### Finding a crystal with a target effective hole mass among crystals of space group R3m

In this example we have 16 crystals of space group R3m and want to find one whose effective hole mass is 0.290 mₑ, within 0.006 mₑ. The effective hole mass is calculated for one candidate at a time, using PBE+D3(BJ) in CP2K. For these calculations we started from crystal structures that had been relaxed with PBE. Before we start, it helps to look at what earlier calculations tell us. The following table gives the band gap for each candidate.

```
candidate,band gap (eV)
Al4GaAs5,1.133
ZnCd3Te3Se,0.562
Zn5Te2Se2S,0.355
Al2In3P5,1.158
Al2AsP,1.462
Zn3GaInO6,0.938
GaIn4P5,0.348
Al4Ga3As7,0.751
GaAlP2,1.600
Al3In2As3P2,0.716
AlGa3In3P7,0.671
Al5Sb2P3,0.457
MgCd4Se5,0.710
SnC,1.423
ZnCd3TeSe3,0.500
Al6GaAs7,1.209
```

A helpful pattern comes from earlier results for crystals of space group R3m: when the band gap is larger, the effective hole mass is mostly larger too. We use this to decide where to look.

1. To get started, we calculate ZnCd3TeSe3 and obtain 0.154 mₑ.
2. To bring the value up toward the target, we pick a crystal with a larger band gap, namely Al4Ga3As7 with 0.751 eV. It yields 0.144 mₑ.
3. For Al4Ga3As7 the rule of thumb fails, since the value moved away from the target. We keep in mind that the band gap is not all that counts and continue. To bring the value up toward the target, we pick a crystal with a larger band gap, namely Al2In3P5 with 1.158 eV. It yields 0.223 mₑ.
4. From a linear estimate based on the last two results, the target lies at a band gap of about 1.503 eV. Among those left, Al2AsP is nearest (1.462 eV) and gives 0.275 mₑ.
5. Estimate by straight line: band gap ≈ 1.550 eV. Next GaAlP2 (1.600 eV): 0.293 mₑ.

That is close enough to 0.290 mₑ, which makes this crystal the one we wanted. We needed five runs to find it.